The search covers 9 crystals that contain silicon. Target: a formation energy of −0.16 eV/atom, tolerance 0.03 eV/atom. Each candidate is calculated separately with LDA in VASP.

For each candidate, volume per atom is already available from earlier calculations:

```
candidate      structure  volume per atom (Å³)
ZnSiAs2            I-42d                  20.9
Si3GeSn3Pb2C3         Cm                  20.7
TiSiO4              Cmmm                   8.9
SiGe2             Pmn2_1                  21.3
CoRuSi4             R-3m                  13.4
ZnCu2SiS4          I-42m                  17.1
TiSi7C8             P3m1                  10.5
MgAl2InSi2        Pmn2_1                  18.3
Co3Ru2Si10        I4/mmm                  13.2
```

Guide for crystals that contain silicon: a larger volume per atom mostly means a higher formation energy, according to earlier results. Candidate 1: TiSiO4. Result: −3.26 eV/atom. The result is below the target, so the next candidate has a larger volume per atom: ZnSiAs2, at 20.9 Å³. It gives −0.17 eV/atom. This crystal is the one sought. The search is complete.